### Reaching a target density in SnS2 (CdI2 type) by adjusting the pressure

The question is at which pressure the density of SnS2 (CdI2 type) reaches 6.54 g/cm³, within 0.09 g/cm³. Calculations with PBEsol in the unnamed code are used to answer it. Calculations are available only at -2, -1, 0, 1.8, 3, 15, 18, 30, 45, 50, 60, 75 and 100 GPa.

At 0 GPa, the first calculation gives 4.78 g/cm³. So far the value is too low. The relevant fact is that pressure raises the density. Accordingly, 45 GPa is tried next. Its result is 6.81 g/cm³. The results at 0 GPa and 45 GPa bracket the target. A run at 15 GPa, which lies between them, gives 5.78 g/cm³. A linear estimate from the last two results points to about 37.1 GPa. The closest setting that can be used is 30 GPa. It yields 6.35 g/cm³. The neighbouring settings 30 GPa and 45 GPa bracket the target of 6.54 g/cm³. Neither result lies within the tolerance. The closer of the two is 30 GPa, with 6.35 g/cm³. A straight line between the two results reaches the target at about 36.2 GPa.